Using PBE+D3(BJ) in GPAW 26.7.0, we calculate the formation energy of 15 crystals that contain molybdenum one by one until one reaches -0.562 eV/atom, within 0.020 eV/atom.

For each candidate, the mean nearest-neighbour distance is already known from previous calculations:

```
candidate     structure  mean nearest-neighbour distance (Å)
MoTeS            P6_3mc                                 2.51
Mo2TeS3           P-3m1                                 2.46
WMoSe4             Pmmn                                 2.53
TaMo2SnSe6S2      P-6m2                                 2.57
NbMo3Se4S4         P3m1                                 2.46
TaMoTe2S2          P3m1                                 2.54
TaWMo2Se8          Pmm2                                 2.54
TaW2MoS8          P-6m2                                 2.42
TaMoSe4           P-3m1                                 2.56
Mo4Te3Se5            Pm                                 2.57
HfMoTeSe3          P3m1                                 2.63
ReMo3SeS7          P3m1                                 2.41
Nb2WMoS8             Cm                                 2.42
VMoS4             P-3m1                                 2.37
ReW2MoSe8          P3m1                                 2.53
```

To choose among the candidates, we use what earlier results for crystals that contain molybdenum show: a larger mean nearest-neighbour distance mostly comes with a higher formation energy.

First calculated is NbMo3Se4S4, and the result is -0.877 eV/atom.

The result falls short, and the next choice is TaMo2SnSe6S2, whose mean nearest-neighbour distance of 2.57 Å is larger. It yields -0.566 eV/atom.

This crystal meets the target of -0.562 eV/atom, and the search stops after two runs.